**Finding the biaxial strain in the (0001) plane at which MgZnO2 (R-3m) reaches the wanted minimum direct gap**

Using PBE+D3 in CP2K, we search for the biaxial strain in the (0001) plane at which the minimum direct gap of MgZnO2 (R-3m) equals 2.57 eV within 0.01 eV. Only the settings 0, +0.8, +1.6 and +2.4 % are available for runs.

The first result, at 0 %, is 2.64 eV. Result of the first run: too high, at the end of the range of settings. The search therefore continues on the one remaining side, with +1.6 %, which gives 2.52 eV. By a straight line through the last two points, the target lies near +0.93 %. At +0.8 %, the closest available, the result is 2.58 eV. This is within tolerance of the target, so the search ends.

All runs described above, in the order made:

```
strain (%),minimum direct gap (eV)
0,2.64
1.6,2.52
0.8,2.58
```